The aim is a density of 6.440 g/cm³ for Ba2ZrNbO6 (P4/mmm), within 0.007 g/cm³. The strain along [001] under uniaxial stress required is searched for with PBE in GPAW 26.7.0. Calculations are available for -4.5, -3, -1.5 and 0 % only.

A first run at -1.5 % gives 6.388 g/cm³.

So far the value is too low. -3 % is tried next, since stretching a crystal usually lowers its density. It gives 6.437 g/cm³.

This result lies within the tolerance, so no further runs are made.